Calculations with VASP at the PBE level are used to find the strain along [010] under uniaxial stress at which SiGe3N4O2 (P1) has a volume per atom of 13.634 Å³ ± 0.010 Å³. Calculations are available only at -1.6, -0.8, 0, +0.8 and +1.6 %.

The first run, at 0 %, gives 13.699 Å³. Value so far: too high. Physically, stretching a crystal usually gives it more volume. The search therefore moves to -1.6 %, with the result 13.573 Å³.

From the last two points, a straight line predicts the target at about -0.83 %. Running at -0.8 %, the nearest available value, gives 13.639 Å³. This is within the tolerance, and the search ends.